The task is to find a biaxial strain in the (0001) plane for MoS2 (P6_3/mmc). At that biaxial strain in the (0001) plane, the effective hole mass should be 0.657 mₑ, within 0.007 mₑ. Calculations with PBE+D3(BJ) in VASP answer this. The settings at which a calculation may be performed are restricted to -1, 0, +1 and +2 %.

Start at 0 %. The result is 0.706 mₑ. Too high so far. One point cannot show the trend. The next run is at +1 %, and it gives 0.658 mₑ. This result is within the tolerance. In total the search used two runs.